Al2Cu (I4/mmm): pressure needed for a given volume per atom

Al2Cu (I4/mmm), volume per atom. Want 14.1 Å³, within 0.1 Å³. Will scan pressure. SevenNet-l3i5 calculations in SevenNet 0.13.0. We can compute at 0, 3, 6 and 9 GPa and at no other settings.

Initial setting 0 GPa. Got 14.5 Å³. 6 GPa is next, because pressure lowers the volume per atom and the value so far is too high. It gives 13.7 Å³. By a straight line through the last two points, the target lies at about 3.0 GPa. The run at 3 GPa, the closest setting available, gives 14.1 Å³. The result is within the tolerance. The search is finished after three runs.